Using SevenNet-l3i5 in SevenNet 0.13.0, I looked for the share of Sb replaced by As that brings the density of Sb (R-3m) to 6.00 g/cm³, to within 0.05 g/cm³. I should say that runs are possible at 0, 37.5, 62.5, 75 and 100 % and at nothing in between.

At 100 %, the first calculation gave 5.31 g/cm³. Next comes 75 %, with a result of 5.71 g/cm³. The reason for this choice is that the first run, at an end of the available settings, gave a value that was too low, which leaves only one side open. A linear estimate from the last two runs gives about 57 %. The next run was therefore at 62.5 %, the nearest available setting, with a result of 5.88 g/cm³. The result moved towards the target but didn't reach it, so I went on to 37.5 %, which gave 6.03 g/cm³. That meets the target within the tolerance, so there was no need to go further. In all, the search used four runs. Between the runs, an interpolation puts exactly 6.00 g/cm³ at about 42.5 %.

Here are all the runs described above, in the order I made them.

\begin{tabular}{lr}
\hline
share replaced (\%) & density (g/cm³) \\
\hline
100 & 5.31 \\
75 & 5.71 \\
62.5 & 5.88 \\
37.5 & 6.03 \\
\hline
\end{tabular}